We want the pressure at which ScInCdO4 (R3m) has a minimum direct gap of 1.312 eV, to within 0.010 eV. The runs below use PBE in CP2K. Only the settings 0, 3, 6 and 12 GPa can be used here, so any value in between has to be judged from these runs.

Run 1 is at 0 GPa and yields 1.203 eV. We began at the edge of the range of settings, and the value fell short. The search can only continue on the remaining side, and the next candidate is 3 GPa, giving 1.263 eV. A straight line through the last two runs reaches the target at about 5.5 GPa. The nearest available setting is 6 GPa, which gives 1.319 eV. This falls inside the tolerance, so no further runs are needed. In total the search took three runs.